The target is a formation energy of -0.76 eV/atom within 0.06 eV/atom. Candidates are 9 crystals that contain barium, calculated successively with PBE in GPAW 26.7.0. Known values of mean atomic mass for all candidates are given below.

| candidate | mean atomic mass (u) |
|---|---|
| Ba2Pd4As3P (P4mm) | 96 |
| BaCaZrTiO6 (F-43m) | 41 |
| BaTiSnPbO6 (F-43m) | 61 |
| BaSn2PbO6 (Fm-3m) | 68 |
| Ba3Zn2As4 (C2/m) | 94 |
| Ba2TlCuO5 (P4/mmm) | 69 |
| Ba2VSnO6 (P4/mmm) | 54 |
| BaSrSn6 (Fm-3m) | 117 |
| BaMnO3 (P6_3/mmc) | 48 |

The choice is guided by earlier results for crystals that contain barium: those with a higher mean atomic mass mostly have a higher formation energy. First, Ba2TlCuO5 is calculated: -1.47 eV/atom. Since the value lies below the target, we turn to Ba3Zn2As4, whose mean atomic mass is higher at 94 u. It gives -0.86 eV/atom. A straight line through the last two results puts the target at a mean atomic mass of about 98 u. Of the remaining candidates, Ba2Pd4As3P (96 u) comes nearest and gives -0.76 eV/atom. With this result, the crystal matching -0.76 eV/atom is found.